Our task is to find, among 10 crystals that contain lead, a crystal whose band gap equals 0.25 eV within 0.05 eV. Calculations with PBE+D3 in CP2K are carried out for one candidate at a time.

The formation energy of each candidate is known from earlier calculations and is listed in the following table.

| candidate | structure | formation energy (eV/atom) |
|---|---|---|
| GePb3C2 | Imm2 | 1.185 |
| ZnPbTe2 | P3m1 | -0.372 |
| BaPbSO2 | P4/mmm | -1.310 |
| SrSn2PbO6 | I-42m | -1.740 |
| HgPbTe2 | P3m1 | -0.213 |
| SiPbP2 | P3m1 | 0.044 |
| Cs2BaPbI6 | P4/mmm | -1.654 |
| SnPbBr6 | R3 | -0.958 |
| Sn2Pb | P2 | 0.072 |
| CdPbTe2 | P3m1 | -0.377 |

Among crystals that contain lead, a higher formation energy has mostly gone together with a smaller band gap in earlier results. We use this tendency to choose among the candidates.

1. The first candidate is Cs2BaPbI6. Its band gap comes out as 1.74 eV.
2. Too high a value calls for a higher formation energy. The next candidate is Sn2Pb, at 0.072 eV/atom, and it yields 0.00 eV.
3. The last two results suggest, on a straight line, a formation energy of about -0.176 eV/atom. We therefore calculate HgPbTe2, whose formation energy of -0.213 eV/atom is the closest remaining, and obtain 0.29 eV.

The value is within the tolerance of the target, and this crystal is the one sought.